Finding the strain along [001] under uniaxial stress that gives TaVMoO8 (Cm) a target density

The task is to find the strain along [001] under uniaxial stress that puts the density of TaVMoO8 (Cm) at 5.25 g/cm³, with a tolerance of 0.01 g/cm³. We calculate with PBEsol, using the unnamed plane-wave code. The available settings are -2, -1, 0, +1 and +2 %. There are no runs at any other setting.

The first run is at +1 % and gives 5.16 g/cm³. The value so far is too low. Since stretching a crystal usually lowers its density, the next setting to try is 0 %, on the side that this points to. It gives 5.19 g/cm³. On a straight line through the last two results, the target sits at about -2.0 %. At -2 %, the nearest setting, we get 5.25 g/cm³. That meets the target of 5.25 g/cm³ within the tolerance, which ends the search.